At which strain along [001] under uniaxial stress does the volume per atom of Al3InAs3P (Pm) reach 22.498 Å³, within 0.010 Å³? Calculations with GFN1-xTB in tblite answer this. Calculations are available only at the following settings: -2.4, -1.6, -0.8 and 0 %.

The first run, at -1.6 %, gives 22.398 Å³.

The value so far is too low. Since stretching a crystal usually gives it more volume, the next setting should lie on the side this indicates, so we try -0.8 %. It gives 22.494 Å³. The search therefore ends after two runs, since the result is within the tolerance.